### SbP (rock salt): finding the right isotropic strain for a target volume per atom

Here's the question. At what isotropic strain does the volume per atom of SbP (rock salt) reach 21.7 Å³, within 0.1 Å³? We answer it with r2SCAN calculations in the unnamed plane-wave code. The choices are -0.34, 0, +0.22, +2.63, +3.66 and +4.92 %. Those are the only settings we can run.

First run: 0 %. Result: 22.0 Å³. Right now we are too high. Here is the physics: a stretched lattice has more volume per atom. That points to -0.34 %. The result is 21.7 Å³. That is inside the tolerance. We end the search after two runs.